This section looks for a surface energy of 1.25 J/m², to within 0.09 J/m², among 13 films that contain niobium. The surface energy of each candidate is computed separately with PBE in VASP. Values of the mean nearest-neighbour distance for all candidates were available from earlier calculations and are collected below.

\begin{tabular}{lrrr}
\hline
candidate & crystal structure & film & mean nearest-neighbour distance (Å) \\
\hline
NbMo(100) & Cmmm & 6.5 Å & 2.648 \\
TaNbC(11-20) & P3m1 & 4.7 Å & 2.106 \\
ZrHfNbN3(010) & Imm2 & 4.5 Å & 2.208 \\
NbW2(001) & I4/mmm & 4.8 Å & 2.681 \\
TiNbSi2(100) & Immm & 3.6 Å & 2.541 \\
Nb2WMo2(101) & I4/mmm & 9.4 Å & 2.655 \\
Ti2NbN3(001) & Immm & 9.2 Å & 2.082 \\
NbVC2(110) & P4/mmm & 8.7 Å & 2.075 \\
NbWMo(010) & Fmm2 & 6.8 Å & 2.734 \\
ZrNbZn2(010) & Amm2 & 4.7 Å & 2.610 \\
NbInO4(001) & P2/c & 7.8 Å & 1.942 \\
NbW2Mo2(100) & C2/m & 6.5 Å & 2.645 \\
Zr3NbC4(11-20) & R-3m & 8.2 Å & 2.212 \\
\hline
\end{tabular}

The choice is guided by earlier results for films that contain niobium, in which a larger mean nearest-neighbour distance mostly coincides with a higher surface energy.

A first calculation for TaNbC(11-20) gives 3.15 J/m². This lies above the target. With its smaller mean nearest-neighbour distance of 1.942 Å, NbInO4(001) is calculated next and gives 1.13 J/m². This is too low, so a crystal with a larger mean nearest-neighbour distance is next: NbVC2(110), with a mean nearest-neighbour distance of 2.075 Å. It gives 1.22 J/m². At 1.22 J/m², the result for NbVC2(110) satisfies the target of 1.25 J/m². In total, three runs were made.